The question was at which pressure the mean nearest-neighbour distance of SrZrAl2O6 (I-42m) would reach 1.9709 Å, within 0.0010 Å. Calculations with PBEsol in Quantum ESPRESSO were used to answer it. Only the settings 0, 2.5, 5 and 10 GPa were open to calculation.

Starting at 0 GPa, the calculation gave 1.9779 Å. Because pressure usually brings the atoms closer together, and the value up to this point was too high, 2.5 GPa was taken as the next setting. It yielded 1.9706 Å.

Since the value was within the tolerance, the search concluded, having required two runs in all. Interpolated between the runs, the setting for exactly 1.9709 Å came out at about 2.40 GPa.